Tuning the volume per atom of InCuSn2O6 (R3) through the strain along [11-20] under uniaxial stress

This search targets a volume per atom of 12.355 Å³ (within 0.006 Å³) for InCuSn2O6 (R3) by varying the strain along [11-20] under uniaxial stress. All runs use PBEsol in VASP. Calculations were feasible at -2, -1, 0, +1 and +2 % and at no other setting.

I begin at 0 %, where I find 12.417 Å³. At this point my result was too high. It is known that stretching a crystal usually gives it more volume, so the next setting I chose was -1 %, and it yielded 12.386 Å³.

A straight line through the last two runs reaches the target at about -2.0 %. The nearest available setting is -2 %, which gives 12.357 Å³. This matches the target of 12.355 Å³ within the tolerance, so I stopped the search after three runs.